# Which of the crystals of space group Immm that contain nitrogen has the lattice parameter a we want

Which of these 8 crystals of space group Immm that contain nitrogen has a lattice parameter a of 3.0993 Å, within 0.0100 Å? We find out by running SevenNet-l3i5+D3(BJ) in SevenNet 0.13.0 on one candidate at a time. Here is the mean atomic mass for all the candidates, known before we begin:

```
candidate  mean atomic mass (u)
Al2GaN3                   27.62
Y2AlN3                    41.14
Sc2AlN3                   26.49
AlGa2N3                   34.74
YAl4N5                    26.69
YSc4N5                    33.88
YSc2Al2N5                 30.28
AlIn2N3                   49.77
```

Earlier results for crystals of space group Immm that contain nitrogen show that those with a higher mean atomic mass mostly have a larger lattice parameter a. We use that to pick which candidate to try.

We try Y2AlN3 first and find 3.2381 Å. The result is above the target, so we go for a lower mean atomic mass. With YSc2Al2N5, at 30.28 u, we get 3.0993 Å. That is the one we want, so we stop the search after two runs.